**Finding the share of Si replaced by Sn that gives Si3Ge3N8 (R-3m) a chosen transverse speed of sound**

At which share of Si replaced by Sn does the transverse speed of sound of Si3Ge3N8 (R-3m) equal 4.9 km/s, within 0.2 km/s? Calculations with PBE in the unnamed plane-wave code settle it. The search is limited to 0, 33.3, 66.7 and 100 %. Runs cannot be made at any other setting.

The first run is at 0 %. It gives 6.2 km/s. Run one sat at the edge of the available settings. It came out too high. The remaining candidates all lie on one side. Next is 66.7 %. Its value is 4.4 km/s. A straight line through the last two runs reaches the target at about 48 %. The nearest available setting is 33.3 %. It gives 5.3 km/s. The search ends without a match. The results for 33.3 % and 66.7 % bracket 4.9 km/s. No setting lies between them. Neither is close enough. The best is 33.3 %, which gives 5.3 km/s. A line through both results crosses the target near 48 %.

All runs are collected below. The order is the order of calculation.

| share replaced (%) | transverse speed of sound (km/s) |
|---|---|
| 0 | 6.2 |
| 66.7 | 4.4 |
| 33.3 | 5.3 |